Which biaxial strain in the (001) plane gives Zn2BeHgTe4 (Pm) a mean nearest-neighbour distance of 2.586 Å, within 0.002 Å? This is determined with PBEsol in VASP 6.6.1. The settings open to calculation are 0, +1.5, +3 and +4.5 %, and no others.

The search starts at 0 %, with a result of 2.560 Å.

The current value is too low. It is known that stretching a crystal usually moves its atoms apart. The next setting is therefore +3 %, giving 2.585 Å. That is close enough to the target, so the search stops here.